**Finding the share of Ge replaced by As at which Si3Ge2C (Cm) reaches a given density of states near the Fermi level**

Calculations with LDA in CP2K are used to find the share of Ge replaced by As that brings the density of states near the Fermi level of Si3Ge2C (Cm) to 0.19 states/eV per atom, within 0.01 states/eV per atom. The crystal structures were relaxed with r2SCAN beforehand. Calculations are available only at the following settings: 0, 8.33, 12.5 and 25 %.

A first run is made at 12.5 %. It gives 0.14 states/eV per atom.
A second run is needed to find the direction, since the value is too low. At 8.33 % it gives 0.12 states/eV per atom.
Drawing a straight line through the last two results puts the target near 22.9 %. At 25 %, the nearest setting, the value is 0.19 states/eV per atom.
With this value inside the tolerance, the search is complete after three runs.

The complete sequence of runs is summarised below.

| share replaced (%) | DOS within 0.4 eV of the Fermi level (states/eV per atom) |
|---|---|
| 12.5 | 0.14 |
| 8.33 | 0.12 |
| 25 | 0.19 |